Using GPAW with r2SCAN, we search for the strain along [1-100] under uniaxial stress at which the band gap of Zn2CdS3 (P3m1) equals 1.86 eV to within 0.01 eV. For this question, results are available only for -3.6, -2.4, -1.2 and 0 %.

We begin at -1.2 %, which gives 1.88 eV. The result exceeds the target, and we do not yet know which way to go. So we try 0 %, where the value is 1.92 eV. That step moved us away from the target. The next run is therefore at -2.4 %, on the other side, and gives 1.83 eV. Between -2.4 % and -1.2 % there is no further setting to try, and the target of 1.86 eV sits between their results without either one being close enough. We therefore report -1.2 %, whose result of 1.88 eV is the closer one. If the value changed linearly between the two, the target would be reached at about -1.7 %.